Target: a density of 4.932 g/cm³, within 0.300 g/cm³, among 9 crystals of two elements. Each candidate is calculated separately with PBEsol in VASP.

The mean atomic mass is already known for each candidate:

```
candidate	structure	mean atomic mass (u)
Na2O	Pn-3m	20.66
NbW	Cmme	138.37
MnFe7	P-6m2	55.73
Fe5Ni	C2/m	56.32
V3Ge	Cu3Au type	56.36
MgPt	P2_13	109.69
SiGe4	I-4m2	63.72
CrO2	rutile	28.00
NiAg	P-3m1	83.28
```

For crystals of two elements, previous results show the density is mostly higher where the mean atomic mass is higher. We use this to pick the next candidate.

The first run is for NbW: 13.948 g/cm³. Too high. Going to a lower mean atomic mass, I picked MnFe7 (55.73 u), which gives 9.390 g/cm³. The result is above the target, so the next candidate should have a lower mean atomic mass. Na2O has 20.66 u and comes out at 1.641 g/cm³. A linear estimate from the two most recent results suggests a mean atomic mass of approximately 35.55 u. The nearest remaining candidate is CrO2, with 28.00 u, which yields 4.998 g/cm³. CrO2 meets the target of 4.932 g/cm³ with 4.998 g/cm³, after four runs.